Calculations with PBEsol in the unnamed code are used to find the biaxial strain in its plane at which the film height of TaSnTe4 (single layer) comes to 3.37 Å, within 0.01 Å. The available runs cover 0, +1, +2 and +3 % and nothing in between.

The search opens at 0 %, where the result is 3.48 Å. An extreme setting was tried first, and the result was too high. The settings on the far side of it do not exist, so the search turns to +2 %. This run gives 3.40 Å.

A straight line through the last two runs reaches the target at about +2.7 %. The nearest available setting is +3 %, which gives 3.37 Å. This result falls inside the tolerance, and the search stops here.